**Search among crystals of four elements for a given band gap**

Which of 11 crystals of four elements comes to a band gap of 3.43 eV, within 0.08 eV? Calculations with optB88-vdW in SIESTA, made one candidate at a time, answer this. I took the structures from an earlier relaxation with r2SCAN.

The mean atomic mass of each candidate is already known and is listed below.

| candidate | mean atomic mass (u) |
|---|---|
| Mg2Zn2SeS3 (P3m1) | 44 |
| Cu2ZnSnSe4 (I-4) | 78 |
| Hg3TeSeS (Imm2) | 140 |
| TaNb4CN4 (Amm2) | 62 |
| Al3InAsN3 (Pm) | 39 |
| Ba2SrTi3O9 (Cm) | 43 |
| Mg2GaIn3O8 (R-3m) | 42 |
| Ga2In2AsP3 (R3m) | 67 |
| Zn3TeSeS (Imm2) | 72 |
| TiSi2SnO8 (P3m1) | 29 |
| HfVMo2O8 (P-4m2) | 46 |

For crystals of four elements, earlier results indicate that the band gap is mostly smaller where the mean atomic mass is higher. I chose the candidates accordingly.

I began with Al3InAsN3, which gave 0.00 eV. To bring the value up, I chose TiSi2SnO8, whose mean atomic mass is lower at 29 u. Its result was 3.43 eV. This crystal is the one that was sought, and the search ended after two runs.